Among 11 crystals of three elements, we look for a Young's modulus of 327.19 GPa within 10.00 GPa, computing each candidate with PET-OMat-S in UPET. The table below lists the mean nearest-neighbour distance of each candidate from earlier calculations.

```
candidate,structure,mean nearest-neighbour distance (Å)
CsLuS2,R-3m,2.91
Li2MnCl4,Cmmm,2.55
NiRhRu,P3m1,2.59
Zn3Te2S,P3m1,2.52
YCdPt,I4mm,2.95
CoPd3Si4,Pm,2.38
NbMnSi2,Pmn2_1,2.44
YScN2,Fd-3m,2.34
Ta3Al3C5,P6_3/mmc,2.09
VCoSn,half-Heusler,2.51
MgAuSn,half-Heusler,2.82
```

Among crystals of three elements, a larger mean nearest-neighbour distance has mostly gone together with a lower Young's modulus in earlier results, and the search makes use of this.

For Li2MnCl4, the first candidate, we obtain a Young's modulus of 31.28 GPa.

The result lies below the target. We move to a smaller mean nearest-neighbour distance and choose YScN2 (2.34 Å), which yields 304.63 GPa.

To raise the result, we pick Ta3Al3C5, whose mean nearest-neighbour distance is smaller at 2.09 Å. The calculation gives 318.01 GPa.

The value meets the target of 327.19 GPa within the tolerance, so this crystal is the one we want.